We want to find the share of Zn replaced by Mg at which Zn4SeS3 (Pmm2) has a lattice parameter c of 5.603 Å, give or take 0.008 Å. To do so, we run calculations with r2SCAN in VASP 6.6.1. The calculations can only be carried out at a fixed set of settings, namely 0, 25, 50 and 75 %.

The search opens at 0 %, with a result of 5.462 Å. The first run already used a setting at one end of the available range, and its result came out too low. That leaves only settings on one side to try, so the next run uses 25 %. It gives 5.529 Å. A linear estimate from the last two runs puts the target near 53 %. The nearest setting we can use is 50 %, and it yields 5.603 Å. That result lies within the tolerance, and the search ends here, after three runs.